Among 11 crystals that contain oxygen, one with a density of 8.56 g/cm³, within 0.20 g/cm³, is sought. Candidates are calculated one at a time with PBEsol in VASP.

Known mean atomic mass of the candidates:

```
candidate            mean atomic mass (u)
Al3InO6 (Pc)                           29
BaFePbBiO6 (F-43m)                     71
Ti3WPb3O12 (R3)                        60
Ag3BiO3 (R3c)                          83
Y2InCu3O6 (C2/m)                       48
NaLi3C2O6 (C2/m)                       14
TiAg2HgO4 (P-3m1)                      66
Cs3KP2O6F2 (Pmn2_1)                    45
CO2 (fluorite)                         15
LaTi2SbO6 (Cm)                         45
NaLi3Nb4O12 (R3)                       30
```

Earlier results for crystals that contain oxygen show that a higher mean atomic mass mostly goes with a higher density. This guides the choice among the candidates.

The first candidate is Cs3KP2O6F2, with a density of 3.90 g/cm³. To bring the value up, Ag3BiO3 with a higher mean atomic mass (83 u) is calculated next: 8.48 g/cm³. The value falls inside the tolerance, so the search stops with this crystal.